# Setting the transverse strain of InAgBi (Imm2) by varying the strain along [010] under uniaxial stress

We ask at which strain along [010] under uniaxial stress the transverse strain of InAgBi (Imm2) reaches 0.78 %, within 0.08 %. We answer this with PBE+D3(BJ) calculations in VASP 6.6.1. Calculations are available only at -2, -1, +1 and +2 %.

At −1 %, the first calculation yields 0.37 %. The result to date is too low. The next step follows from the fact that a crystal that is stretched in one direction usually shrinks across it. Setting −2 % gives 0.78 %. This agrees with the target within the tolerance, and the search ends.